Calculations with PBE in the unnamed code are used to determine the biaxial strain in the (0001) plane at which Al2CS (R3m) has a band gap of 0.837 eV, within 0.010 eV. Because the runs were restricted to -3.6, -2.4, -1.2 and 0 %, intermediate settings are not considered here.

The first run, at 0 %, gives 0.921 eV. Because the opening run at the extreme end of the range already produced a value above the target, the search could move in one direction only. At -2.4 % the result was 0.753 eV.

Drawing a straight line through the two most recent results puts the target near -1.2 %. The closest setting that can be used, -1.2 %, yields 0.842 eV. That value is acceptable, and the search is complete.